I wanted one of 12 crystals of space group I-42m with a maximum zone-centre phonon frequency without LO shift of 698.7 cm⁻¹, within 20.0 cm⁻¹. The candidates were calculated one by one with MACE-MPA-0 in MACE 0.3.16. For each candidate, the volume per atom is already available from earlier calculations:

| candidate | volume per atom (Å³) |
|---|---|
| BaCaTi2O6 | 12.4 |
| Mg2InAgS4 | 24.2 |
| Zr2HfNbO8 | 11.5 |
| LaYTi2O6 | 12.1 |
| SrTi2SnO6 | 12.3 |
| LaSc2FeO6 | 12.4 |
| LaTiAl2O6 | 10.3 |
| SrCaTi2O6 | 11.9 |
| SrTi2PbO6 | 12.4 |
| ScAl2InO6 | 9.9 |
| Ga3AlAs4 | 23.6 |
| LuYAl2O6 | 10.1 |

What helps here is that, in earlier results for crystals of space group I-42m, a larger volume per atom has mostly come with a lower maximum zone-centre phonon frequency without LO shift. So the volume per atom can guide which one to check. First up: LaTiAl2O6, with a maximum zone-centre phonon frequency without LO shift of 765.8 cm⁻¹. That's too high, so next is a crystal with a larger volume per atom: LaYTi2O6, at 12.1 Å³. It gives 586.1 cm⁻¹. From the last two results, a linear estimate gives a volume per atom of about 11.0 Å³. Of the remaining crystals, Zr2HfNbO8 is nearest with 11.5 Å³. Its result is 656.0 cm⁻¹. After three runs, I have to report that the search came up empty. The results and the search rule both point to a volume per atom somewhere between 10.3 Å³ and 11.5 Å³, and there's no untried candidate in that interval. Zr2HfNbO8's value of 656.0 cm⁻¹ was the nearest we got.